The target is a minimum direct gap of 1.40 eV, within 0.10 eV, among 11 crystals that contain arsenic. The minimum direct gap is obtained for one candidate at a time from HSE06@PBE calculations in GPAW 26.7.0. Prior to these calculations, all structures were relaxed with PBEsol. The mean atomic mass of each candidate is already known and is listed below.

| candidate | mean atomic mass (u) |
|---|---|
| AlBSbAs (R3m) | 59 |
| MgZnAs2O7 (C2) | 32 |
| Ga3AlAs4 (P-43m) | 67 |
| NaLi2As (Heusler) | 28 |
| Al2Ga4AsP5 (Cm) | 47 |
| In6AsPO8 (P23) | 58 |
| LiBeAs (P4/nmm) | 30 |
| La2TaAsO8 (Cm) | 55 |
| AlGaAg2As2I2 (C2) | 90 |
| AlAsN2O (Cc) | 29 |
| Al8As5P3 (Pm) | 43 |

Earlier results for crystals that contain arsenic show that those with a higher mean atomic mass mostly have a smaller minimum direct gap. This guides the choice of candidates.

1. The search begins with AlBSbAs, which gives 1.89 eV.
2. Since the value is too high, a candidate with a higher mean atomic mass follows, namely Ga3AlAs4 with 67 u. The calculation gives 1.54 eV.
3. As the value exceeds the target, the next candidate is chosen with a higher mean atomic mass. This is AlGaAg2As2I2 (90 u), which yields 1.38 eV.

This identifies the crystal sought, after three runs.